A crystal with a chosen work function among films with (10-11) faces that contain oxygen

We look for a crystal among 9 films with (10-11) faces that contain oxygen with a work function of 3.116 eV. A result within 0.050 eV counts. Each candidate is calculated on its own with r2SCAN in the unnamed plane-wave code. Below is the mean nearest-neighbour distance of each candidate. These numbers are from earlier calculations.

```
candidate,crystal structure,film,mean nearest-neighbour distance (Å)
Zr13Ti2O10(10-11),–,"12 Å, Ti at the surface",2.1683
Ti8Ni2O5(10-11),–,"11 Å, Ni at the surface",2.0515
Zr13Hf2O10(10-11),–,"12 Å, Hf at the surface",2.1842
ZrO(10-11),P-62m,10.4 Å,2.1345
Ti2O(10-11),CdI2 type,11.4 Å,2.0923
Mo10S2O13(10-11),–,"10 Å, S at the surface",2.0551
Ti6NO(10-11),P-31c,8.0 Å,2.0399
Zr3O2(10-11),–,"12 Å, Zr at the surface",2.1908
Ti8Ag2O5(10-11),–,"11 Å, Ag at the surface",2.0930
```

Among films with (10-11) faces that contain oxygen, a larger mean nearest-neighbour distance mostly goes with a smaller work function. This is known from earlier results. It guided my choice.

The first candidate is Mo10S2O13(10-11). Its work function comes out as 5.493 eV.

The value is too high, so the next crystal needs a larger mean nearest-neighbour distance. We try Zr3O2(10-11) (2.1908 Å) and get 2.913 eV.

From the last two results, a straight line suggests a mean nearest-neighbour distance near 2.1801 Å. We take Zr13Hf2O10(10-11), whose mean nearest-neighbour distance is 2.1842 Å. The result is 3.071 eV.

The value is close enough to 3.116 eV. This crystal is the answer.